# Finding the right biaxial strain in the (001) plane for a target volume per atom of In4As3P (P-43m)

We want to find the biaxial strain in the (001) plane at which In4As3P (P-43m) has a volume per atom of 27.919 Å³, to within 0.020 Å³. The calculations use GFN1-xTB in tblite. Only the settings 0, +0.8, +1.6 and +2.4 % can actually be computed here.

We start at 0 % and get 27.674 Å³.

The current value is too low. From physics, stretching a crystal usually gives it more volume, so the search moves on to +1.6 %. The result is 27.911 Å³. This lands close enough to 27.919 Å³, and we stop.